The biaxial strain in its plane is sought at which the mean nearest-neighbour distance of TaSe2 (single layer) reaches 2.6035 Å, within 0.0020 Å. This is answered by calculations with PBE in CP2K 2026.2. Runs are possible only at -1.2, 0, +1.2 and +2.4 %.

At 0 %, a first value of 2.6133 Å is obtained.

-1.2 % is chosen next. The reason is that the current value is too high and stretching a crystal usually moves its atoms apart. The run at -1.2 % gives 2.6034 Å.

The tolerance is met, so no further runs are needed.

An interpolation between the runs places exactly 2.6035 Å at about -1.19 %.